The objective was a volume per atom of 27.37 Å³ (tolerance 0.50 Å³) for In4Sb3As (Amm2), adjusted through the share of Sb replaced by P. Runs were done in UPET 0.3.1 with PET-OMat-S+D3(BJ). Runs were possible only at 0, 33.3, 66.7 and 100 %.

The first run, at 0 %, gave 33.40 Å³. Since the first run was already at the limit of the range and gave too high a value, the remaining settings all lay in one direction. 33.3 % was selected next. Result: 30.99 Å³. The change was in the right direction but too small. A run further on, at 100 %, gave 26.30 Å³. With the target between the values at 33.3 % and 100 %, 66.7 % was chosen next, giving 28.58 Å³. Between the neighbouring settings 66.7 % and 100 % the result crossed 27.37 Å³, but no available setting came within the tolerance. The best result was 26.30 Å³, from 100 %. A linear estimate placed the crossing near 84 %.

All runs from the steps above were collected in the table below, earliest first.

| share replaced (%) | volume per atom (Å³) |
|---|---|
| 0 | 33.40 |
| 33.3 | 30.99 |
| 100 | 26.30 |
| 66.7 | 28.58 |